We search 12 crystals that contain nitrogen for a crystal with a shear modulus of 169.6 GPa, accepting deviations up to 6.0 GPa. Each candidate is calculated separately with PET-OMAD-S in UPET.

The table below gives, for each candidate, the formation energy obtained in earlier calculations.

```
candidate   structure  formation energy (eV/atom)
HfTi3N4         Pm-3m                     -1.9313
Ta2Nb2CN3        Cmm2                     -1.1318
ScHf2N3          Immm                     -2.0624
In5As2P2N         R3m                     -0.0387
Al3P2N         Cmc2_1                     -0.7801
RbN2           I4/mmm                     -0.2031
Li2PbAsN       P4/mmm                     -0.0555
Al3GaIn2N6         Cm                     -0.8138
ZrHfNbN3         Imm2                     -1.7129
Y2Sc2AlN5        C2/m                     -1.7111
Sc4AlN5          I4/m                     -1.8824
TaNbCN         P4/mmm                     -0.8984
```

The choice of candidate follows a trend seen in earlier results for crystals that contain nitrogen: where the formation energy is higher, the shear modulus is mostly lower.

1. For Sc4AlN5, with which the search opens, the result is 158.0 GPa.
2. To raise the value toward the target, a crystal with a lower formation energy is chosen next: ScHf2N3, at -2.0624 eV/atom, which gives 169.1 GPa.

The crystal therefore matches the target within the tolerance and is the one the search was looking for.